There are 13 crystals that contain arsenic to choose from. We want one with a minimum direct gap of 0.81 eV, give or take 0.07 eV. We calculate one candidate at a time with LAK in VASP. The following table lists the mean atomic mass of the candidates, which is already known.

```
candidate     structure  mean atomic mass (u)
Al4As3P              Cm                 45.46
Al2GaAs3           P3m1                 58.08
In3As2P            P3m1                 87.55
AlIn2AsP2          P3m1                 65.58
In5As4P           I-4m2                 90.48
ScZnAsSe            R3m                 66.06
K2Ca2SbAs          P4mm                 59.17
Y2AsPS8           I-4m2                 45.02
In2AsP              R3m                 83.88
GaBAs2            P-4m2                 57.59
FeAs2              Pnnm                 68.56
NaAsSe2             R3m                 63.96
AlGaIn2Sb3As       Amm2                 95.82
```

The choice was guided by earlier results for crystals that contain arsenic. In that group, those with a higher mean atomic mass mostly have a smaller minimum direct gap. For NaAsSe2, the first candidate, we get 1.62 eV. Since the result is too high, we look for a higher mean atomic mass. In2AsP has 83.88 u. Its result is 0.64 eV. Since the result is too low, we look for a lower mean atomic mass. FeAs2 has 68.56 u. Its result is 0.85 eV. This is within the tolerance of the target. So this is the crystal we were looking for.